# A target transverse speed of sound among crystals of space group R3m that contain tellurium

The task: find one of 9 crystals of space group R3m that contain tellurium whose transverse speed of sound is 2.106 km/s, within 0.020 km/s. We calculate candidates one by one with r2SCAN in the unnamed plane-wave code. The mean atomic mass of every candidate is already known. The table lists it.

| candidate | mean atomic mass (u) |
|---|---|
| ZnTe | 96.49 |
| Pb4Te3Se | 161.32 |
| Hg2TeSe | 151.94 |
| GaCdBiTe | 129.68 |
| CdTe | 120.00 |
| MgTe | 75.95 |
| HgZnTe2 | 130.29 |
| GeTe | 100.11 |
| Mg2TeSe | 63.80 |

For crystals of space group R3m that contain tellurium, earlier results link the two properties: when the mean atomic mass is higher, the transverse speed of sound is mostly lower. We choose candidates with this in mind.

The first candidate is Pb4Te3Se. Its transverse speed of sound comes out as 1.628 km/s.

Below the target. Next comes GeTe, with a lower mean atomic mass of 100.11 u. It gives 2.003 km/s.

We draw a straight line through the last two points. It predicts the target near a mean atomic mass of 83.30 u. The closest remaining candidate is MgTe (75.95 u). Its result is 1.894 km/s.

MgTe breaks the rule of thumb. Its result moves away from the target. The mean atomic mass alone does not decide. We continue. We need a higher value, so we move to a lower mean atomic mass. Mg2TeSe has 63.80 u and gives 2.091 km/s.

This is the crystal we are looking for, so the search ends.